At what pressure does the lattice parameter a of BaPbNCl (Pmm2) reach 3.866 Å, within 0.010 Å? We answer this with calculations using PBEsol in CP2K 2026.2. Only the following settings are available for runs: 0, 1.5, 3, 4.5 and 6 GPa.

We begin at 0 GPa and obtain 3.892 Å.

At this stage the value is too high. Physics helps with the next step: pressure usually shortens the lattice parameters. We therefore choose 1.5 GPa, which gives 3.838 Å. We are left with two neighbouring settings, 0 GPa and 1.5 GPa, whose results bracket the target of 3.866 Å without either falling within the tolerance. The closer result belongs to 0 GPa: 3.892 Å. A straight line through both results meets the target at about 0.7 GPa.